**Progress report: searching films with (11-20) faces for a given surface energy**

Among 12 films with (11-20) faces, I am looking for one with a surface energy of 2.90 J/m², within 0.04 J/m². I calculate the surface energy one candidate at a time with EAM in LAMMPS.

Here are the known values of the mean nearest-neighbour distance for the candidates, taken from earlier calculations.

<table>
<tr><th>candidate</th><th>crystal structure</th><th>film</th><th>mean nearest-neighbour distance (Å)</th></tr>
<tr><td>Al(11-20)</td><td>hcp</td><td>5.7 Å</td><td>2.61</td></tr>
<tr><td>Al2Cu(11-20)</td><td>CdI2 type</td><td>4.3 Å</td><td>2.52</td></tr>
<tr><td>AgAu(11-20)</td><td>R-3m</td><td>8.6 Å</td><td>2.75</td></tr>
<tr><td>NiAg(11-20)</td><td>WC type</td><td>8.1 Å</td><td>2.54</td></tr>
<tr><td>AlAg(11-20)</td><td>R-3m</td><td>5.9 Å</td><td>2.76</td></tr>
<tr><td>CoCu(11-20)</td><td>R-3m</td><td>4.9 Å</td><td>2.47</td></tr>
<tr><td>AuPt(11-20)</td><td>WC type</td><td>8.3 Å</td><td>2.67</td></tr>
<tr><td>Cu2Au(11-20)</td><td>CdI2 type</td><td>6.8 Å</td><td>2.52</td></tr>
<tr><td>AlNi(11-20)</td><td>R-3m</td><td>8.1 Å</td><td>2.47</td></tr>
<tr><td>AlCoNi(11-20)</td><td>P3m1</td><td>3.9 Å</td><td>2.46</td></tr>
<tr><td>Ag(11-20)</td><td>R-3m</td><td>4.3 Å</td><td>2.77</td></tr>
<tr><td>FeCo2Ni4(11-20)</td><td>R-3m</td><td>4.9 Å</td><td>2.46</td></tr>
</table>

Earlier results for films with (11-20) faces show that those with a larger mean nearest-neighbour distance mostly have a lower surface energy, and I used this to guide my choice. I started with Al2Cu(11-20). Its surface energy comes out as 1.30 J/m². The value is below the target. I therefore chose AlCoNi(11-20), with its smaller mean nearest-neighbour distance of 2.46 Å, and got 2.90 J/m². This crystal is the one that matches the target of 2.90 J/m², so the search is complete.